The volume per atom of PbZrO3 (Cmcm) should come to 14.447 Å³, within 0.009 Å³. The question is which strain along [100] under uniaxial stress achieves this, and PET-OMat-S calculations in UPET settle it. Runs were possible at a fixed set of values, namely 0, +0.8, +1.6 and +2.4 %.

At +2.4 %, the first calculation yields 14.624 Å³. The value stands too high at this point. Because stretching a crystal usually gives it more volume, the right move is clear. The search goes to +0.8 %. There it finds 14.503 Å³.

A linear estimate from the last two runs puts the target near +0.06 %. We run at 0 %, the nearest setting. The result is 14.442 Å³. The value falls within the tolerance. With three runs, the search is complete.

Here are all the runs, in the order they were carried out.

```
strain (%)	volume per atom (Å³)
2.4	14.624
0.8	14.503
0	14.442
```